Using PBEsol in VASP 6.6.1, we look for the biaxial strain in the (001) plane at which the volume per atom of KLiNb2O6 (C2) equals 13.75 Å³ to within 0.03 Å³. Keep in mind that calculations are available only at 0, +0.8, +1.6 and +2.4 %, so the answer has to be one of these settings.

We start at +0.8 % and obtain 13.98 Å³. So far the result is too high. Recall that stretching a crystal usually gives it more volume. Following that, we try 0 % next and obtain 13.77 Å³. That is within the tolerance, which ends the search after two runs.